The aim is to find the pressure that brings the lattice parameter b of AlB2N3 (Cm) to 2.6204 Å, within 0.0005 Å. This is done by a sequence of calculations with r2SCAN+rVV10 in VASP 6.6.1. The settings open to calculation are restricted to 0, 1.5, 3 and 4.5 GPa.

A first calculation is made at 0 GPa, giving 2.6273 Å. Because the current result is too high and pressure usually shortens the lattice parameters, the search proceeds to 3 GPa. The value found there is 2.6201 Å. This value lies within the tolerance of the target, so the search is concluded after two runs. Interpolation between the runs places the exact value of 2.6204 Å at about 2.87 GPa.